## Finding the biaxial strain in its plane that gives VS2 (single layer) a chosen mean nearest-neighbour distance

The mean nearest-neighbour distance of VS2 (single layer) should come to 2.341 Å, within 0.001 Å. The question is which biaxial strain in its plane achieves this. Runs with PBEsol in VASP are used to find out. Settings are fixed in advance. They are 0, +0.8, +1.6 and +2.4 %, and runs are possible at these only.

At 0 %, the first calculation gives 2.325 Å. So far the result is too low. Since stretching a crystal usually moves its atoms apart, the search moves to +0.8 %. That run gives 2.330 Å.

A straight line through the last two runs reaches the target at about +2.56 %. The nearest available setting is +2.4 %. It gives 2.341 Å. The result meets the target of 2.341 Å within the tolerance. The search stops after three runs.

All runs are collected below. The order is the order of calculation.

| strain (%) | mean nearest-neighbour distance (Å) |
|---|---|
| 0 | 2.325 |
| 0.8 | 2.330 |
| 2.4 | 2.341 |